**A target transverse speed of sound among crystals of the Cu3Au type that contain gold**

Among 10 crystals of the Cu3Au type that contain gold, we search for one with a transverse speed of sound of 1.10 km/s within 0.06 km/s. Candidates are computed one by one using r2SCAN in VASP.

The table below lists the mean nearest-neighbour distance of each candidate, known from earlier calculations.

```
candidate  mean nearest-neighbour distance (Å)
Au3Rh                                     2.86
NiAu3                                     2.82
Au3Pt                                     2.88
InAu3                                     2.96
Co3Au                                     2.62
Cu3Au                                     2.64
AuRh3                                     2.75
Ni3Au                                     2.59
AuPd3                                     2.80
AuPt3                                     2.82
```

Guided by earlier results for crystals of the Cu3Au type that contain gold, in which a larger mean nearest-neighbour distance mostly accompanies a lower transverse speed of sound, the search picks candidates accordingly. Starting with AuRh3 yields 2.47 km/s. Since the value is too high, InAu3 is tried next, having a larger mean nearest-neighbour distance of 2.96 Å. It yields 0.95 km/s. A smaller mean nearest-neighbour distance is needed, and Au3Pt (2.88 Å) is calculated next, returning 1.01 km/s. Next comes AuPd3, whose mean nearest-neighbour distance of 2.80 Å is closest to the linear estimate of 2.76 Å. Its result is 1.87 km/s. Following a straight line through the last two results points to a mean nearest-neighbour distance of roughly 2.87 Å. The nearest candidate, Au3Rh with 2.86 Å, gives 1.14 km/s. The result matches the target of 1.10 km/s, so this crystal is the one sought.